## Screening crystals of space group Amm2 by longitudinal speed of sound

Target: a longitudinal speed of sound of 6.177 km/s, within 0.200 km/s. The candidates are 13 crystals of space group Amm2. We run PET-OMat-S calculations in UPET, one crystal after another. Earlier calculations cover the volume per atom of each candidate. The values are collected in this table.

```
candidate,volume per atom (Å³)
Ti2TaNi2PdGe3,14.75
AlB3N4,7.14
Ga2In2AsP3,24.30
Mg6AuSb,22.15
ZrNbCu2,16.31
TaNb2WP4,15.68
Co3Cu3Sn2,13.55
TaNb2CN2,11.25
Cd3CoS4,24.02
Hf2Co4Si3Ge,13.65
ZrFe2WO8,13.96
Cu2AgSn,16.27
Co2Ni4P3,10.88
```

For crystals of space group Amm2, earlier results link volume per atom and longitudinal speed of sound. As the volume per atom rises, the longitudinal speed of sound usually falls. The choice follows that link. For ZrFe2WO8, the first candidate, we get 4.443 km/s. The value falls short. Co2Ni4P3 has a smaller volume per atom, namely 10.88 Å³. We calculate it and get 6.230 km/s. This is the crystal the search was after. It took two runs to find it.